This section follows a search for the pressure that gives PtTe2 (CdI2 type) a lattice parameter c of 4.95 Å, within 0.01 Å, the lattice parameter c being calculated with PBE+D3(BJ) in VASP. Runs are possible at no settings other than 0, 1.5, 3 and 4.5 GPa, so the question can be answered only to within the spacing of this set.

At 0 GPa, the starting point, the result is 5.07 Å.
It is known that pressure usually shortens the lattice parameters. With the current value too high, this fixes the side on which the search must continue, and the run with 1.5 GPa returned 5.01 Å.
A straight line through the last two runs reaches the target at about 3.0 GPa. The nearest available setting is 3 GPa, which gives 4.96 Å.
This meets the target 4.95 Å within the tolerance, which concludes the search after three runs.